**A target density among crystals of three elements**

Which of 9 crystals of three elements has a density of 9.147 g/cm³, within 0.200 g/cm³? To find out, I calculated the density with EAM in LAMMPS 22 Jul 2025 for one candidate after another.

Each candidate is listed below with its mean atomic mass, known in advance.

| candidate | structure | mean atomic mass (u) |
|---|---|---|
| TaW2Mo2 | Fmm2 | 148.1 |
| FeCoNi | Amm2 | 57.8 |
| Fe2CoNi | I4/mmm | 57.3 |
| CoPd2Pt | P2/m | 116.7 |
| AlCoAg2 | Heusler | 75.4 |
| Co2NiPt | C2/m | 92.9 |
| FeCo2Pd2 | C2/m | 77.3 |
| Al12Ag3Au | Im-3m | 52.8 |
| AlW2Mo | Imm2 | 122.7 |

Among crystals of three elements, the earlier calculations mostly pair a higher mean atomic mass with a higher density. I applied this rule only to crystals of three elements when choosing the next candidate.

I calculated Co2NiPt first. The result was 13.154 g/cm³. To bring the value down, I turned to a crystal with a lower mean atomic mass. That was Al12Ag3Au, at 52.8 u, which gave 5.234 g/cm³. From a linear estimate through the last two results, the target lies near a mean atomic mass of 72.6 u. The closest remaining candidate is AlCoAg2, at 75.4 u. It gave 7.931 g/cm³. The last two results place the target at a mean atomic mass of about 85.6 u on a straight line. Nearest among the remaining crystals is FeCo2Pd2 (77.3 u), which gave 10.001 g/cm³. After four runs, I stopped the search without a match. Judging from the results so far and the rule that guided the search, the wanted crystal should have a mean atomic mass between 75.4 u and 77.3 u, but none of the untried candidates lies in that range. The closest result was that of FeCo2Pd2, at 10.001 g/cm³.